Question: which pressure brings the lattice parameter a of NbN (rock salt) to 4.3647 Å, within 0.0010 Å? Method: PBEsol in VASP. Runs are available only at 0, 1.5, 3 and 4.5 GPa.

The search starts at 0 GPa. The result there is 4.3781 Å.

The last result was too high. The choice of the next setting follows from the fact that pressure usually shortens the lattice parameters. That setting is 3 GPa. It yields 4.3653 Å.

That is within the allowed distance from 4.3647 Å. The search is complete.